### Solution sheet: minimum direct gap of crystals of space group Pnnm

The candidates are 8 crystals of space group Pnnm. The goal is a minimum direct gap of 1.520 eV, within 0.200 eV. We calculate the minimum direct gap of one candidate after another, with SCAN in VASP. The mean atomic mass of each candidate is already known:

```
candidate	mean atomic mass (u)
CaCl2	37
Cs2O	94
SrCl2	53
InS	73
CdCl2	61
MgCl2	32
OsSe2	116
FeSe2	71
```

Earlier results for crystals of space group Pnnm show that a higher mean atomic mass mostly goes with a smaller minimum direct gap. We use this to choose.

Start with CaCl2. The result is 6.080 eV. Above the target. The next candidate, Cs2O, has a higher mean atomic mass of 94 u. It gives 1.557 eV. So this is the crystal we wanted. It meets 1.520 eV.